We look for the pressure at which Na5LiSe6 (P-62m) has a change in volume per atom of −13.23 %. A difference of 0.50 % is allowed. The runs use LDA in SIESTA. We can only run the calculation at 1.5, 3, 4.5 and 6 GPa. No other settings are available.

We begin with 3 GPa and obtain −7.99 %. Too high. With only one point, the direction is unclear. A run at 4.5 GPa gives −10.96 %. A straight line through the last two runs reaches the target at about 5.6 GPa. The nearest available setting is 6 GPa. It gives −13.47 %. The result lies within the tolerance of the target value. We stop.